We calculate the volume per atom of GeSn (zinc blende) with PBEsol in GPAW 26.7.0 at several values of the pressure until it equals 27.50 Å³ within 0.09 Å³. Runs can be made at 0, 1, 2 and 4 GPa only.

At 0 GPa: 28.50 Å³. Value too high. Since pressure lowers the volume per atom, next: 1 GPa, giving 27.99 Å³. The last two runs, joined by a straight line, point to about 2.0 GPa. At 2 GPa, the closest available, the result is 27.53 Å³. The result is close enough to 27.50 Å³, so the search is complete after three runs.